We want the uniaxial strain along z at which Ga2O3 (corundum) has an energy above the undeformed crystal of 5.1 meV/atom, give or take 0.4 meV/atom. The runs below use PBE in the unnamed code. You can't pick an arbitrary value here. Runs are possible only at +0.75, +1.5, +2.25 and +3 %.

I started at +3 %, which gives 8.8 meV/atom. At this point the result is too high. The physics helps here: the energy rises as the crystal is deformed further. So +1.5 % is the sensible next step, and it returns 2.2 meV/atom. Since +1.5 % and +3 % bracket the target, I tried +2.25 %, which lies between them. That gives 5.0 meV/atom. That is within the tolerance, so the search stops here.